## Matching a chosen Debye temperature within a set of crystals that contain phosphorus

This search goes through 11 crystals that contain phosphorus looking for a Debye temperature of 408 K within 5 K. The Debye temperature of each candidate comes from a separate SevenNet-l3i5 calculation in SevenNet.

Each candidate's mean nearest-neighbour distance is known from previous calculations and is listed below.

```
candidate    structure  mean nearest-neighbour distance (Å)
AlInBiP           P3m1                                2.541
AlGa4InP6         P3m1                                2.403
Al3Ga3AsP5          Cm                                2.383
Al2In3As3P2         Cm                                2.478
LuCo4P2       P4_2/mnm                                2.334
Ga2InAsP2           Cm                                2.432
B4P3N           P6_3mc                                1.757
SrAlP           P4/nmm                                2.523
AlGa2P2N          Imm2                                2.170
Ga5AsP4           Imm2                                2.388
SiGeP2O             Cc                                1.929
```

The search draws on a trend seen in earlier results for crystals that contain phosphorus: a larger mean nearest-neighbour distance mostly comes with a lower Debye temperature.

1. Our first calculation is for Al2In3As3P2, with a result of 297 K.
2. We need to go up, so we try Al3Ga3AsP5, whose mean nearest-neighbour distance of 2.383 Å is smaller. The calculation gives 407 K.

The result lies within the tolerance, which makes this crystal the answer.